The goal is a mean nearest-neighbour distance of 2.3305 Å for AlGa2AsP2 (P3m1), within 0.0030 Å, by adjusting the pressure. The runs below were done with PBEsol in VASP. The set of settings is fixed at 0, 2, 4 and 6 GPa, and runs outside that set are not possible.

The first run, at 2 GPa, gives 2.3548 Å. The value so far is too high. Since pressure usually brings the atoms closer together, the next setting to try is 4 GPa, which gives 2.3385 Å.

The last step went the right way but not far enough, so the next run is at 6 GPa, further on. It gives 2.3237 Å. The neighbouring settings 4 GPa and 6 GPa give results on either side of 2.3305 Å, but both miss the tolerance, and there is nothing in between to try. The better of the two is 6 GPa, with 2.3237 Å. Linear interpolation between them suggests the target would be reached at about 5.1 GPa.